We look for the strain along [111] under uniaxial stress at which RuSi (P2_13) has a uniaxial stress of -7.7 GPa. A deviation of up to 1.0 GPa is accepted. Each run is a PBE calculation with Quantum ESPRESSO. Only the settings -3, -1.5, +1.5 and +3 % are available for runs.

Starting point: +1.5 %. This gives 4.9 GPa.

So far the result is too high. From physics, more stretching needs more tensile stress. The next setting is chosen on the side this points to. -3 % gives -10.8 GPa.

A linear estimate from the last two points puts the target near -2.1 %. We run -1.5 %, the closest setting. It gives -5.1 GPa.

None of the available settings hits the target of -7.7 GPa. It sits between the results for the adjacent settings -3 % and -1.5 %. Both are outside the tolerance. Of the two, -1.5 % is closer, with -5.1 GPa. Linear interpolation reaches the target at about -2.2 %.